For 14 crystals of four elements, the aim was to find one with a minimum direct gap of 3.341 eV, within 0.200 eV. The minimum direct gap was obtained one candidate at a time, with r2SCAN in the unnamed code.

From earlier calculations, the following values of mean nearest-neighbour distance are available for the candidates:

| candidate | structure | mean nearest-neighbour distance (Å) |
|---|---|---|
| In4SiSnO10 | Amm2 | 1.966 |
| Ti3SnPb2O9 | P-3m1 | 2.122 |
| LiAl2AgTe4 | I-4 | 2.669 |
| K2SiI5Br | I4mm | 2.890 |
| YSc5In2N8 | R3m | 2.279 |
| Mg2ZrTiO6 | P4/mmm | 2.072 |
| Ga4SiSnO10 | Amm2 | 1.864 |
| BaZnAsF | P4/nmm | 2.607 |
| Mg3ZnSi2O8 | R-3m | 1.778 |
| Ba2SnPbO6 | I4/m | 2.223 |
| Al2In2S5O | C2 | 2.255 |
| Sr2TiGeO6 | Fm-3m | 2.068 |
| LaIn2BiO6 | R32 | 2.182 |
| BaHf2PbO6 | Imm2 | 2.165 |

The candidates were chosen with the help of earlier results for crystals of four elements, in which a larger mean nearest-neighbour distance mostly goes together with a smaller minimum direct gap. The first calculation was done for In4SiSnO10 and gave a minimum direct gap of 2.166 eV. Too low a result was obtained, and the next candidate, Mg3ZnSi2O8, was picked for its smaller mean nearest-neighbour distance of 1.778 Å. Its result is 4.563 eV. A linear estimate from the last two results places the target at a mean nearest-neighbour distance of about 1.874 Å. The nearest remaining candidate is Ga4SiSnO10, at 1.864 Å, which gave 3.369 eV. This lies within the tolerance, and the search was stopped after three runs, with this crystal as the result.